This search looked for the biaxial strain in the (110) plane at which GaN (zinc blende) had a band gap of 0.929 eV, within 0.020 eV. All runs used rev-vdW-DF2 in CP2K 2026.2. Calculations were possible only at 0, +1, +2 and +3 %, so the search was restricted to these settings.

A first run was made at +2 %. It gave 1.096 eV. The value was above the target. Since a single run gave no direction, we tried +3 % next, which gave 0.928 eV. The value fell within the tolerance around the target of 0.929 eV, which ended the search. Interpolating between the runs, exactly 0.929 eV would have been reached at about +2.99 %.